### Finding the biaxial strain in the (0001) plane at which SiC (P-6m2) reaches a set band gap

This search finds the biaxial strain in the (0001) plane that gives SiC (P-6m2) a band gap of 1.63 eV, within 0.01 eV. Each run is an LDA calculation in CP2K 2026.2. Calculations are available only at -1.5, -1, -0.5 and 0 %.

Run one, at 0 %: 1.57 eV. Since the first run sat at the edge of the available settings and fell short of the target, the search can move in one direction only. −1 % comes next and yields 1.68 eV.

A straight line through the two latest results meets the target near −0.55 %, so the next run uses −0.5 % and gives 1.62 eV. The result lies close enough to 1.63 eV, within the tolerance, and the search is complete.

The complete list of runs, in the sequence they were carried out, is given here.

\begin{tabular}{lr}
\hline
strain (\%) & band gap (eV) \\
\hline
0 & 1.57 \\
-1 & 1.68 \\
-0.5 & 1.62 \\
\hline
\end{tabular}